**A crystal with the chosen density among crystals that contain oxygen**

This entry searches 11 crystals that contain oxygen for one with a density of 6.6 g/cm³, allowing 0.1 g/cm³. I calculate candidates in turn with PBEsol, using Quantum ESPRESSO 7.5.

Here is the mean atomic mass of each candidate, known beforehand.

| candidate | mean atomic mass (u) |
|---|---|
| LaAlGa2O6 (R3) | 40.13 |
| Al3GaO6 (Pm) | 24.67 |
| Zn2SiO4 (spinel) | 31.83 |
| LiBiO3 (R-3) | 52.78 |
| CdO (P4_2/mnm) | 64.20 |
| Zr2GePbO6 (P4/mmm) | 55.83 |
| Al3GaCu4O8 (P-3m1) | 33.30 |
| ZrHfO4 (P2/c) | 55.62 |
| KYCu2O4 (Amm2) | 39.89 |
| SrMgTi2O6 (I4mm) | 30.37 |
| RbYTiO4 (I4mm) | 40.89 |

Among crystals that contain oxygen, the mean atomic mass and the density have mostly risen together in earlier results: where the mean atomic mass is higher, the density is usually higher. The search uses this as a guide.

Al3GaO6 is calculated first and gives 4.4 g/cm³.

Since the value is too low, a higher mean atomic mass is needed. ZrHfO4 has 55.62 u and gives 6.6 g/cm³.

That matches the target of 6.6 g/cm³, and the search stops after two runs.